At which share of Sn replaced by C does the volume per atom of Si5Sn3 (P-43m) reach 24.192 Å³, within 1.000 Å³? This is answered with PBE calculations in SIESTA. The available settings are 0, 33.3, 66.7 and 100 %. Runs at other values are not possible.

Run 1 is at 100 %. It gives 12.858 Å³. First run: extreme setting, value too low. Only the settings on one side remain, so 33.3 % comes next. Result: 20.890 Å³. From the last two results, a straight line meets the target at roughly 6 %. The run at 0 %, the closest available, gives 26.149 Å³. Result: no setting found. Between 0 % and 33.3 % there is no further setting to try, and the target 24.192 Å³ lies between their results without either being within the tolerance. Closest: 0 %, 26.149 Å³. Estimated crossing by a straight line: about 12 %.